Calculations with PBEsol in VASP were used to find the biaxial strain in the (001) plane at which the mean nearest-neighbour distance of Ge2SiN4 (Cc) is 1.7878 Å, within 0.0010 Å. The setting can only take the values -2.4, -1.2, 0, +1.2 and +2.4 %.

Starting at 0 % gives 1.7819 Å. The last value is too low, and stretching a crystal usually moves its atoms apart. The next setting is therefore +2.4 %, with a result of 1.7944 Å. A straight-line estimate through the last two runs gives about +1.1 %. Running the nearest setting, +1.2 %, yields 1.7882 Å. The target was 1.7878 Å, and this result is within the tolerance, which ends the search.